### Strain along [11-20] under uniaxial stress as a route to a target transverse strain in CaCdGeP2 (P6_3mc)

At what strain along [11-20] under uniaxial stress does the transverse strain of CaCdGeP2 (P6_3mc) reach −0.29 % within 0.05 %? Runs with r2SCAN in the unnamed code settle this. Calculations are available only at -2, -1, +1 and +2 %, so the answer must be chosen from these settings.

At −1 %, the starting point, the result is 0.25 %.

It is known that a crystal that is stretched in one direction usually shrinks across it. The present value is too high, so the search moves to +2 % and obtains −0.52 %.

A linear estimate from the last two results puts the target at about +1.1 %, so the run is made at +1 %, the closest setting available, and gives −0.27 %.

The target of −0.29 % is thereby reached within the tolerance, after three runs in total.

All runs discussed so far are collected in the following table in chronological order.

```
strain (%)  transverse strain (%)
−1                           0.25
2                           −0.52
1                           −0.27
```